**Strain along [1-100] under uniaxial stress required for a given band gap of GaP (wurtzite)**

At what strain along [1-100] under uniaxial stress does the band gap of GaP (wurtzite) equal 1.47 eV to within 0.01 eV? This is determined by PBE calculations in GPAW. Before the calculations reported here, each structure was relaxed using PBEsol. Calculations are available only at the following settings: 0, +0.5, +1 and +1.5 %.

The search begins at +1 %, where the value obtained is 1.36 eV. Since the result lies below the target and one run fixes no direction, a further run is made at +1.5 %. It yields 1.30 eV. A straight line through the last two runs reaches the target at about +0.08 %. The nearest available setting is 0 %, which gives 1.47 eV. With this result the target of 1.47 eV is reached within the tolerance, and the search stops.

The runs are summarized in the following table, in chronological order.

| strain (%) | band gap (eV) |
|---|---|
| 1 | 1.36 |
| 1.5 | 1.30 |
| 0 | 1.47 |